Using PBEsol in the unnamed plane-wave code, I searched for the pressure at which ZrTi2Pb3O9 (Cmmm) has a volume per atom of 12.41 Å³, to within 0.03 Å³. The available runs cover 0, 2, 4, 6 and 8 GPa and nothing in between.

I start at 4 GPa and get 12.53 Å³.

At this point the value was too high, and it is known that pressure lowers the volume per atom. Following that, I tried 8 GPa, which gave 12.28 Å³.

A straight line through the last two runs reaches the target at about 5.9 GPa. The nearest setting available is 6 GPa, which gives 12.40 Å³.

This lies close enough to the target of 12.41 Å³, and I stopped after three runs.